Which of the crystals of two elements has the wanted density

Sought is a crystal among 10 crystals of two elements whose density lies within 0.5 g/cm³ of 5.1 g/cm³. Calculations use r2SCAN in VASP 6.6.1, one candidate after another.

Already available for every candidate is its mean atomic mass:

```
candidate    structure  mean atomic mass (u)
BaPd2      cubic Laves                   117
GdN        zinc blende                    86
CaS           P6_3/mmc                    36
RuRe           WC type                   144
Si3Ge5           P-43m                    56
RuW2             P-3m1                   156
FeSi3            Fm-3m                    35
Zr3Ag       Cu3Au type                    95
Pd2B            I4/mcm                    75
MgF2              Pa-3                    21
```

To choose the next candidate, use the trend seen earlier for crystals of two elements: those with a higher mean atomic mass mostly have a higher density.

Starting with BaPd2, the result is 9.0 g/cm³. To bring the value down, Pd2B is taken next, since its mean atomic mass is lower (75 u). The result is 10.5 g/cm³. With Pd2B, the result moved away from the target, which the rule of thumb did not predict. Mean atomic mass is not everything, and the search continues. Since the value is too high, the search moves to a lower mean atomic mass. The choice is MgF2 (21 u), which gives 3.5 g/cm³. Drawing a straight line through the last two results gives a mean atomic mass of about 33 u for the target. Next, then, is FeSi3 (35 u), with 4.9 g/cm³. This is the crystal that was looked for, so the search ends here.